This section seeks the thickness of a film with (11-20) faces that brings the electron affinity of TiSiC2 (P3m1) to 3.36 eV within 0.02 eV, using a series of PBEsol calculations in Quantum ESPRESSO. The set of settings at which calculations were possible is limited to 4.9, 6.5, 8.1 and 9.7 Å.

At 4.9 Å, the initial run yields 3.87 eV. A value that is too high at an extreme setting leaves only one direction open. Accordingly, 8.1 Å was examined next, and it gave 3.40 eV. The last step moved the value in the right direction but not far enough, so the next calculation goes further, to 9.7 Å. It gives 3.36 eV. Since this agrees with the target of 3.36 eV to within the tolerance, the search concludes after three runs.

The runs described above are collected in the following table, in the order in which they were carried out.

```
thickness (Å)  electron affinity (eV)
4.9                              3.87
8.1                              3.40
9.7                              3.36
```